### The ionisation energy of films with (110) faces that contain germanium: a search for a given value

This search aimed to find, among 8 films with (110) faces that contain germanium, one whose ionisation energy came within 0.10 eV of 4.56 eV. Each candidate was calculated in turn with LDA using VASP 6.6.1. Relaxation of the crystal structures had been carried out beforehand with PBEsol. Values of the band gap for all candidates came from earlier calculations and are shown below.

```
candidate      crystal structure              film  band gap (eV)
HfGeTe4(110)              Cmc2_1             7.7 Å          0.604
CdGeAs2(110)               I-42d             8.4 Å          0.511
GeSn(110)            zinc blende   6.5 Å, H-capped          0.822
SiGe(110)            zinc blende  17.6 Å, H-capped          0.738
GePbSeS(110)              Pmn2_1             7.6 Å          0.597
GeSnO4(110)               I4_1md             4.6 Å          2.026
GeSe2(110)                 I-42d            14.3 Å          1.308
In2Ge2O7(110)               C2/m            15.7 Å          1.533
```

For films with (110) faces that contain germanium, a larger band gap had mostly coincided with a higher ionisation energy in earlier results, so candidates were selected with this in mind.

First, GeSe2(110) was calculated, with a result of 6.25 eV.

Since the result was too high, the next candidate was chosen with a smaller band gap. This was SiGe(110) (0.738 eV), which gave 4.53 eV.

This crystal therefore matched the target of 4.56 eV, and the search was complete after two runs.